### Screening crystals of three elements for a chosen maximum zone-centre phonon frequency without LO shift

Here is a search problem. Which of these 13 crystals of three elements has a maximum zone-centre phonon frequency without LO shift of 401.3 cm⁻¹ to within 20.0 cm⁻¹? We answer it with SevenNet 0.13.0 at the SevenNet-0 level, one candidate after another.

From earlier calculations we already know the bulk modulus of every candidate:

\begin{tabular}{lrr}
\hline
candidate & structure & bulk modulus (GPa) \\
\hline
TiMnCo & Imma & 155.7 \\
In2Se2S & Cm & 16.2 \\
Nb3RuO8 & R-3 & 223.1 \\
YScN2 & C2/m & 184.3 \\
Mo2SiC & Pmn2\_1 & 207.4 \\
HfWN & P3m1 & 252.6 \\
Al4InN5 & R3m & 186.2 \\
CaCuSe2 & P4/mmm & 49.5 \\
HfNiSi & half-Heusler & 152.2 \\
Zr4HfSe10 & I4/m & 98.7 \\
Al2CuPt & P3m1 & 118.8 \\
Co3NiCu & R3m & 218.1 \\
Co3PdSi8 & Cmmm & 150.2 \\
\hline
\end{tabular}

Earlier results for crystals of three elements show that those with a higher bulk modulus mostly have a higher maximum zone-centre phonon frequency without LO shift. We use this to guide the choice. As a first try we take In2Se2S. The calculated maximum zone-centre phonon frequency without LO shift is 264.8 cm⁻¹. This is too low, so a crystal with a higher bulk modulus is chosen next: CaCuSe2, with a bulk modulus of 49.5 GPa. It gives 171.7 cm⁻¹. So CaCuSe2 did not behave as the rule of thumb predicts. The bulk modulus does not tell the whole story, but we continue the search. Since the result is too low, Al2CuPt comes next. Its bulk modulus of 118.8 GPa is higher. The calculation gives 405.0 cm⁻¹. So this crystal is the one we were looking for.